Our goal is a crystal with a shear modulus of 67.1 GPa, within 2.0 GPa, chosen from 15 crystals that contain indium. The calculations use MACE-MPA-0 in MACE 0.3.16, and we run them for one candidate at a time.

The table below lists the formation energy of each candidate, known from earlier calculations.

```
candidate            formation energy (eV/atom)
Lu2GaInO6 (P-6m2)                        -2.837
Zn3Al2GaIn3O12 (Cm)                      -2.056
Ti4AlInN2 (P-6m2)                        -1.155
AlIn3P3N (P3m1)                          -0.178
AlGaIn2Sb4 (P3m1)                        -0.131
LuGa2InO6 (P-3m1)                        -2.410
AlInHgO4 (R3m)                           -1.773
In2NiCu2Au (P3m1)                        -0.036
InAgTeSe (Pc)                            -0.371
InCuO2 (P6_3/mmc)                        -1.276
Sc3Ga2InN6 (R3)                          -0.988
AlIn2BO6 (R32)                           -2.140
InSe (rock salt)                         -0.448
Cs2InAuI6 (P4/mmm)                       -0.962
Ga2In5As7 (R3m)                          -0.254
```

Among crystals that contain indium, a higher formation energy mostly goes together with a lower shear modulus, as earlier results show. This gives us a useful hint for choosing the next candidate. We start with Zn3Al2GaIn3O12, whose shear modulus comes out as 58.6 GPa. Too low, so next comes AlIn2BO6 with a lower formation energy of -2.140 eV/atom, giving 53.0 GPa. With AlIn2BO6, the value went the wrong way, even though the rule of thumb suggested otherwise. This shows that the formation energy alone does not decide the result. The search goes on. Since the value is too low, a crystal with a lower formation energy is chosen next. This is Lu2GaInO6, with -2.837 eV/atom, and it gives 66.9 GPa. This matches the target of 67.1 GPa, so this crystal is the one we were looking for. The search took three runs.